The question is which of 12 crystals of space group Imm2 has a Young's modulus of 105 GPa, within 7 GPa. I calculated candidates one at a time using rigid-ion Morse in LAMMPS 22 Jul 2025.

The table below gives the volume per atom of each candidate, taken from earlier calculations.

| candidate | volume per atom (Å³) |
|---|---|
| SrCaSn2O6 | 12.934 |
| SrSc2TiO6 | 12.527 |
| Mg2Zn2CoO5 | 9.338 |
| Si3Ge2O10 | 23.807 |
| CaMgTi2O6 | 10.837 |
| SiGe2SnO8 | 9.744 |
| MgCo2O3 | 12.049 |
| Mg3ZnCoO5 | 9.436 |
| Mg3Zn4O7 | 11.852 |
| Zn2NiO3 | 11.729 |
| Mg2Co3O5 | 12.056 |
| Zn2CoO3 | 11.771 |

For crystals of space group Imm2, earlier results point to a pattern: a larger volume per atom usually comes with a lower Young's modulus. That is what I went by here. First candidate: Mg2Co3O5, with 87 GPa. Since the result is below the target, I picked Zn2NiO3, with a smaller volume per atom of 11.729 Å³. Its result is 102 GPa. This crystal fits the target within the tolerance, and I stopped the search after two runs.